# Target volume per atom of Ge3N4 (Fd-3m): determination of the share of Ge replaced by Si

Target: a volume per atom of 8.637 Å³ for Ge3N4 (Fd-3m), within 0.080 Å³, set by share of Ge replaced by Si. Runs use PBEsol in GPAW 26.7.0. Runs can be performed at 0, 33.3, 66.7, 83.3 and 100 % and at no other setting.

At 33.3 %, the first result is 9.444 Å³. Too high, with no direction known from one run. A second run at 66.7 % gives 8.907 Å³. The last two runs, joined by a straight line, reach the target at about 83 %. The run at 83.3 %, the nearest setting, yields 8.636 Å³. The target 8.637 Å³ is met within the tolerance, which ends the search after three runs.